The task is to find, among 16 crystals of three elements, one with an effective hole mass of 2.43 mₑ to within 0.09 mₑ. I run rSCAN in VASP 6.6.1 for one candidate after another. The minimum direct gap of each candidate is known from earlier calculations and is listed below.

| candidate | minimum direct gap (eV) |
|---|---|
| CaZnSe2 (P3m1) | 1.8 |
| TlPbI3 (cubic perovskite) | 1.6 |
| CdSnP2 (P-4m2) | 0.3 |
| GaB3P4 (P-43m) | 0.7 |
| TiSiC2 (P-4m2) | 0.8 |
| GaBP2 (P-4m2) | 1.0 |
| Sc2TeO2 (I4/mmm) | 2.0 |
| Cd5Se4S (R3m) | 1.0 |
| Al4As3P (Cm) | 2.1 |
| LiPF4 (P-43m) | 3.8 |
| Al4As3P (Amm2) | 1.7 |
| LaScO3 (P3m1) | 4.2 |
| Si2SnO6 (C222) | 4.0 |
| ScHO2 (Pnma) | 5.2 |
| Na2PdC2 (P-3m1) | 1.1 |
| In4AsP3 (Cm) | 0.8 |

In earlier results for crystals of three elements, the effective hole mass was mostly larger when the minimum direct gap was larger. This guides the search.

I start with TlPbI3, which gives 0.14 mₑ. Since this falls short, the next candidate should have a larger minimum direct gap. I choose Si2SnO6, at 4.0 eV, and get 1.99 mₑ. A linear estimate from the last two results gives a minimum direct gap of roughly 4.6 eV. The closest remaining candidate is LaScO3 (4.2 eV), which yields 1.98 mₑ. The result for LaScO3 moved away from the target, against the rule of thumb, so the minimum direct gap is not all that counts. I continue the search. With the last result too low, ScHO2 is chosen next for its larger minimum direct gap of 5.2 eV. Its calculation gives 2.37 mₑ. That matches the target of 2.43 mₑ within the tolerance, and I stop after four runs.